The question is which biaxial strain in the (0001) plane gives AlCu6Ir (R-3m) a density of 10.20 g/cm³, to within 0.02 g/cm³. I answered it with r2SCAN calculations in VASP. Runs are only available at -3, -2, -1 and 0 %.

Starting at -1 %: 10.33 g/cm³. So far the result is too high. Because stretching a crystal usually lowers its density, the setting moves to 0 %, which gives 10.20 g/cm³. That is close enough, so the search stops after two runs.